Using Quantum ESPRESSO with PBE, we search for the strain along [001] under uniaxial stress giving Al3PN2 (Cmc2_1) a minimum direct gap of 2.607 eV, within 0.010 eV. Any run has to use one of -4.5, -3, -1.5 and 0 %.

A first run at −4.5 % returns 2.346 eV. Starting from an extreme setting left just one direction open once the first value proved too low. Next in line is −1.5 %, which yields 2.512 eV. A straight line through the last two runs reaches the target at about +0.2 %. The nearest available setting is 0 %, which gives 2.606 eV. The target of 2.607 eV is thus met within the tolerance after three runs.